Band gap of SnSeS (P3m1) as a function of strain along [11-20] under uniaxial stress

At which strain along [11-20] under uniaxial stress does SnSeS (P3m1) reach a band gap of 1.35 eV, within 0.02 eV? This is determined by calculations with HSE06 in the unnamed plane-wave code. Before the property calculations, each structure was relaxed with PBE+D3(BJ). Runs exist for 0, +1.2, +2.4 and +3.6 % only. Other settings are not covered.

The search starts at 0 %, which gives 1.45 eV. Result of the first run, at an extreme setting: too high. Settings on one side are therefore excluded, and +2.4 % is run next. It gives 1.25 eV. A straight line through the last two runs reaches the target at about +1.2 %. The nearest available setting is +1.2 %, which gives 1.35 eV. That lies within the tolerance, so no further runs are made.